Aim: the shear strain between [1-100] and [0001] that brings the minimum direct gap of BN (P6_3/mmc) to 7.256 eV, within 0.001 eV. Method: DD-r2SCANH in VASP. The geometries had been relaxed with r2SCAN+rVV10 before I ran these calculations. The set of settings I can compute is fixed to 0, +1.5, +3 and +4.5 %, and no other setting can be checked.

I begin with a run at +4.5 % and obtain 7.117 eV.

Because the starting setting was already at the edge of the range and its result was too low, the search can only move in one direction. I take +3 % and obtain 7.216 eV.

The value moved toward the target without reaching it, so I continue to +1.5 %. It gives 7.256 eV.

That meets the target of 7.256 eV within the tolerance, and the search ends after three runs.